### Finding the pressure that gives NbMoCN (R3m) a wanted lattice parameter c

We want the lattice parameter c of NbMoCN (R3m) to be 15.2574 Å, within 0.0100 Å, and vary the pressure to get there. The calculations use PBE in VASP 6.6.1. The available settings are 0, 3, 6, 9 and 12 GPa. Runs at other values are not possible.

A first calculation at 0 GPa gives 15.3352 Å. The value so far is too high. Since pressure usually shortens the lattice parameters, the next setting should lie on the side that corrects this, so the next run uses 3 GPa. It gives 15.2629 Å. The run at 3 GPa gives 15.2629 Å, close enough to 15.2574 Å. The search is finished after two runs.